Target: a band gap of 2.131 eV for ScAlGa2N4 (P3m1), tolerance 0.020 eV. Variable: biaxial strain in the (0001) plane. Calculations: PBE in ABINIT 10.8.3. Only the settings 0, +1.2, +2.4 and +3.6 % can be run.

Starting at 0 %, the calculation gives 2.377 eV. The extreme setting used first gave a value above the target, so the search continues on one side only, with +2.4 %. The result is 2.140 eV. This is within tolerance of the target, and the search ends.